## Which of the crystals of space group Imm2 that contain antimony comes closest to a target bulk modulus?

The task is to find, among 12 crystals of space group Imm2 that contain antimony, one whose bulk modulus is 27 GPa to within 2 GPa. Each candidate is calculated in turn with MACE-MPA-0 in MACE 0.3.16.

The table below lists the mean nearest-neighbour distance for each candidate, taken from earlier calculations.

| candidate | mean nearest-neighbour distance (Å) |
|---|---|
| Ga5SbP4 | 2.409 |
| In7Sb4P3 | 2.714 |
| B3SbAsP | 2.072 |
| K2La2Sb2O | 2.799 |
| K2La2BiSb | 3.365 |
| BaSrSb | 3.480 |
| Al3SbAs2 | 2.503 |
| La2Tl2Sb2O | 2.730 |
| AlGa2SbAs2 | 2.512 |
| In3SbAs2 | 2.712 |
| In3SbPN | 2.455 |
| AlGa4Sb5 | 2.683 |

For crystals of space group Imm2 that contain antimony, earlier results suggest that the bulk modulus tends to be lower when the mean nearest-neighbour distance is larger. We let this guide the search. Our first choice is In7Sb4P3, which gives 49 GPa. The result is above the target. The next candidate should have a larger mean nearest-neighbour distance, so we take K2La2Sb2O (2.799 Å) and obtain 35 GPa. Since the value is too high, we look for a larger mean nearest-neighbour distance. K2La2BiSb, at 3.365 Å, gives 31 GPa. Too high. We therefore choose BaSrSb, whose mean nearest-neighbour distance is larger (3.480 Å), and find 26 GPa. Since this crystal meets the target, the search is finished after four runs.